The band gap of Si2AsP (single layer) depends on the biaxial strain in its plane. The aim is a value of 2.128 eV, within 0.020 eV. The runs use HSE06 in VASP 6.6.1. The crystal structures had been relaxed with PBE before these calculations. Calculations are available only at 0, +1, +2 and +4 %.

The search starts at 0 %. The result is 2.525 eV. The first run used an extreme setting. Its value was too high. Only settings on one side remain. The next run uses +2 %. It gives 2.356 eV.

A linear estimate gives about +4.7 %. The run is made at +4 %, as close as the settings allow. The result is 2.136 eV. This is within the tolerance. The search ends here.